**Finding a match in minimum direct gap among crystals of space group R3m**

The goal is to find, among 11 crystals of space group R3m, a crystal whose minimum direct gap is 4.9 eV to within 0.2 eV. The minimum direct gap was computed with revPBE in SIESTA 5.4.2, candidate by candidate. Here is the formation energy for each candidate, taken from earlier calculations:

| candidate | formation energy (eV/atom) |
|---|---|
| ZrSi3O8 | -2.68 |
| Al6GaP7 | -0.62 |
| LaCuPCl | -0.93 |
| Si3GeO8 | -2.20 |
| Al3Ga2As3P2 | -0.48 |
| TiSi3O8 | -2.66 |
| LaCuNCl | -1.09 |
| LaCuSbCl | -0.65 |
| HfSi3O8 | -2.69 |
| Si3SnO8 | -2.08 |
| Cd5Te2Se2S | -0.52 |

Earlier results for crystals of space group R3m show that a higher formation energy mostly goes with a smaller minimum direct gap, so that's a useful guide for picking the next candidate. I started with Cd5Te2Se2S, which gives 0.2 eV. The value falls short, so the search moves to a lower formation energy. ZrSi3O8, with -2.68 eV/atom, comes out at 4.9 eV. This crystal fits 4.9 eV, which means the search is over after two runs.